## Tuning the volume per atom of Hg4Te2SeS (Aem2) through the biaxial strain in the (001) plane

For Hg4Te2SeS (Aem2), where does the volume per atom hit 31.278 Å³, to within 0.020 Å³, as we vary the biaxial strain in the (001) plane? We find out with PBEsol in SIESTA. Keep in mind, though, that runs are possible at -2.25, -1.5, -0.75 and 0 % and nowhere in between.

Beginning at 0 %, the result is 31.418 Å³. The value so far is too high, and since stretching a crystal usually gives it more volume, the next setting to try is −1.5 %, which gives 31.158 Å³.

From the last two runs, a straight line suggests about −0.81 %. So −0.75 % is next, being the nearest we have, and it comes out at 31.291 Å³. So we have hit the target of 31.278 Å³ within the tolerance, and it took three runs in total.